For Ba3ZrTi2O9 (P4/mmm), we search for the biaxial strain in the (100) plane that gives a strain normal to the plane of -1.94 % within 0.20 %. The calculations use rigid-ion Morse in LAMMPS. Calculations are possible at -3, -1.5, +1.5 and +3 % and at no intermediate or further settings.

At +1.5 %, the first run yields -1.09 %. So far the result is too high, and a crystal that is stretched in a plane usually gets thinner across it. The search therefore continues with +3 % and obtains -2.07 %.

This lies within the tolerance of the target, so the search ends. Between the runs, the value of exactly -1.94 % corresponds to about +2.80 %.